### Target Young's modulus within crystals that contain potassium

The question is which of 15 crystals that contain potassium has a Young's modulus of 30 GPa, within 3 GPa. The Young's modulus is calculated for one candidate at a time with PET-OMat-S in UPET 0.3.1. The following table shows the volume per atom for each candidate. The values come from earlier calculations.

| candidate | structure | volume per atom (Å³) |
|---|---|---|
| KNaTe | P4/nmm | 35.85 |
| KNiF3 | cubic perovskite | 13.46 |
| KMnP2S7 | C2 | 24.87 |
| KSrAl2Au2 | Cm | 25.16 |
| K2Na2PCl | Pmn2_1 | 29.68 |
| KMgAs | P6_3mc | 33.59 |
| KIrS2 | P-3m1 | 20.77 |
| RbKBaSr5 | Amm2 | 60.99 |
| KNaSn7 | P3m1 | 31.17 |
| KHf2FeO6 | Amm2 | 14.03 |
| KVH3 | cubic perovskite | 12.08 |
| K4CdAs2 | R-3m | 39.56 |
| K6MnCl8 | Fm-3m | 32.92 |
| K2InAuI6 | P4/mmm | 42.06 |
| K2Na4MnCl8 | I4/mmm | 27.70 |

Among crystals that contain potassium, a larger volume per atom mostly goes with a lower Young's modulus. This rule comes from earlier results. It is used to pick the next candidate.

The search starts with KSrAl2Au2. The result is 48 GPa. The target is lower. Hence KNaSn7 is tried, whose volume per atom is larger at 31.17 Å³. Its value is 16 GPa. If the last two results are joined by a straight line, the target corresponds to a volume per atom of roughly 28.54 Å³. Among those not yet calculated, K2Na4MnCl8 (27.70 Å³) is nearest, and the result is 29 GPa. This result meets the target of 30 GPa. The search ends with this crystal.